Calculations with PBE in the unnamed plane-wave code determine which biaxial strain in the (001) plane brings the volume per atom of Ba2TiSnO6 (P4/mmm) to 13.889 Å³, within 0.030 Å³. The settings at which a run can be performed are -1.6, -0.8, 0, +0.8 and +1.6 %, and no intermediate values are available.

At 0 %, the first calculation yields 13.759 Å³.
+1.6 % is chosen next because the value so far is too low and stretching a crystal usually gives it more volume. It gives 14.052 Å³.
By a linear estimate through the last two points, the target lies at about +0.71 %. The next run uses +0.8 % and yields 13.904 Å³.
The result matches 13.889 Å³ within the tolerance. The search ends here.